**Searching for a wanted maximum zone-centre phonon frequency without LO shift across crystals that contain germanium**

Among 10 crystals that contain germanium, we look for one whose maximum zone-centre phonon frequency without LO shift comes to 890.69 cm⁻¹, allowing 30.00 cm⁻¹ either way. We calculate the maximum zone-centre phonon frequency without LO shift with PET-OMat-S+D3(BJ) in UPET, one crystal at a time. Here are the candidates together with their mean nearest-neighbour distances, taken from earlier calculations.

<table>
<tr><th>candidate</th><th>mean nearest-neighbour distance (Å)</th></tr>
<tr><td>Cs2GePbI6 (Fm-3m)</td><td>3.2424</td></tr>
<tr><td>Zn2GeSnN4 (Pc)</td><td>1.9389</td></tr>
<tr><td>Ga3TlGe4Te4 (Cm)</td><td>2.5541</td></tr>
<tr><td>LiGeBS4 (I-4)</td><td>2.0345</td></tr>
<tr><td>Ge3SeS5 (P3m1)</td><td>2.4343</td></tr>
<tr><td>GeSn3Se6S2 (P-3m1)</td><td>2.6614</td></tr>
<tr><td>Hf3Ge3N8 (Pm)</td><td>1.9114</td></tr>
<tr><td>CdCu2GeTe4 (I-42m)</td><td>2.5966</td></tr>
<tr><td>GeSn4Se5S5 (P3m1)</td><td>2.6206</td></tr>
<tr><td>SrGaGeH (P3m1)</td><td>2.1181</td></tr>
</table>

When we choose among the candidates, a pattern from earlier results helps. In crystals that contain germanium, those with a larger mean nearest-neighbour distance mostly have a lower maximum zone-centre phonon frequency without LO shift.

First we take Ge3SeS5, for which the maximum zone-centre phonon frequency without LO shift is 405.71 cm⁻¹. Since the value is too low, a crystal with a smaller mean nearest-neighbour distance is chosen next. This is Hf3Ge3N8, with 1.9114 Å, and it gives 880.79 cm⁻¹. This matches the target of 890.69 cm⁻¹, so this crystal is the one we were looking for. The search took two runs.